## Setting the mean nearest-neighbour distance of Cd2PI (P3m1) by thickness of a film with (11-20) faces

This search uses PBEsol in VASP to find out at which thickness of a film with (11-20) faces the mean nearest-neighbour distance of Cd2PI (P3m1) comes to 2.5572 Å, within 0.0010 Å. The available settings are limited to 4.3, 6.5, 8.7 and 10.9 Å.

We start at 8.7 Å, which gives 2.5637 Å. The value is too high so far. One run is not enough to tell which direction helps, so we try 4.3 Å next, which gives 2.5377 Å. One result is on each side of the target, at 4.3 Å and 8.7 Å. The run at 6.5 Å in between comes out at 2.5569 Å. That falls within tolerance, which finishes the search in three runs.